A search among crystals of space group R-3m for a given elastic constant C33

The goal was to identify which of 11 crystals of space group R-3m has an elastic constant C33 of 177.43 GPa to within 10.00 GPa. For this purpose, the elastic constant C33 was calculated with CHGNet 0.3.0 in the chgnet package, one candidate after another. For each candidate, the volume per atom obtained in earlier calculations is given in the table below.

| candidate | volume per atom (Å³) |
|---|---|
| CoCu3Pd4O8 | 11.4 |
| CdNiO2 | 11.5 |
| Lu2C | 21.2 |
| HfGeO4 | 10.2 |
| Y2C | 23.7 |
| Co3CuPd4O8 | 10.9 |
| Mn3Co2O5 | 10.7 |
| RbKPt2O3 | 30.0 |
| Ni3Cu2SbO8 | 10.9 |
| Li4Co3RuO8 | 8.6 |
| GaSb | 30.2 |

Among crystals of space group R-3m, earlier results indicate that a larger volume per atom is mostly accompanied by a lower elastic constant C33. This relation was used to select the next candidate.

1. For the first candidate, HfGeO4, we obtain an elastic constant C33 of 215.98 GPa.
2. As the value lies above the target, the search continued with CdNiO2, which has a larger volume per atom of 11.5 Å³ and gives 174.69 GPa.

With agreement within the tolerance, this crystal is the one sought, found after two runs.